The target is a minimum optical phonon frequency of 84.3 cm⁻¹ ± 5.0 cm⁻¹. Among 16 crystals of space group I-4m2, candidates are calculated one by one using PBE (VASP). For each candidate, the bulk modulus is available from earlier calculations and is given in the table below.

| candidate | bulk modulus (GPa) |
|---|---|
| Li2LuInO4 | 92.29 |
| AlIn2Sb3 | 39.39 |
| Al3BiSb2 | 45.78 |
| HfGeO4 | 172.29 |
| Zn5Te3Se2 | 47.88 |
| TaSi2BiO8 | 186.20 |
| Cd2HgSe2S | 46.78 |
| ZrHfO4 | 178.86 |
| ZrGeO4 | 165.75 |
| Cd4HgS5 | 53.25 |
| NiPtSi | 187.99 |
| Ga3SbAs2 | 54.01 |
| GaIn2As2N | 68.68 |
| Cd5Te2S3 | 45.24 |
| Mg3Se2S | 48.60 |
| Ga3BiAs2 | 49.35 |

Previous results for crystals of space group I-4m2 establish a tendency for the minimum optical phonon frequency to be higher where the bulk modulus is higher. The search makes use of this.

The search starts with Ga3BiAs2: 40.9 cm⁻¹. The value falls short of the target. GaIn2As2N, whose bulk modulus is higher at 68.68 GPa, is calculated next. It gives 51.7 cm⁻¹. The last value lies below the target. Moving to a higher bulk modulus, Li2LuInO4 (92.29 GPa) is calculated, and 83.2 cm⁻¹ is obtained. This crystal is therefore identified as the one sought, and no further candidates are examined.